The question here is at which strain along [11-20] under uniaxial stress the uniaxial stress of CrMo3Se4S4 (P3m1) reaches -1.436 GPa, within 0.300 GPa. We answer it with rVV10 calculations in the unnamed plane-wave code. You can choose from -1.6, -0.8, +0.8 and +1.6 %. Other settings cannot be run.

At +1.6 %, the first calculation comes out at 2.445 GPa.

So far the value is too high, and more stretching needs more tensile stress. That points to -0.8 % as the next setting, and it gives -1.399 GPa. This meets the target within the tolerance. The search took two runs in total.